The aim here is to find the biaxial strain in the (100) plane at which AlB3N4 (P-4m2) has a band gap of 2.351 eV, give or take 0.010 eV, using calculations with GFN1-xTB in tblite. Only certain settings are open to the calculations here, namely -2.25, -1.5, -0.75 and 0 %.

Starting at 0 %, we obtain 2.176 eV. The search began at an extreme setting, and the result came out too low. That leaves settings on one side only. Trying -0.75 % next gives 2.265 eV. Drawing a straight line through the two most recent results puts the target near -1.47 %. We run at -1.5 %, the closest setting on offer, and get 2.351 eV. That is within the tolerance, so the search stops here.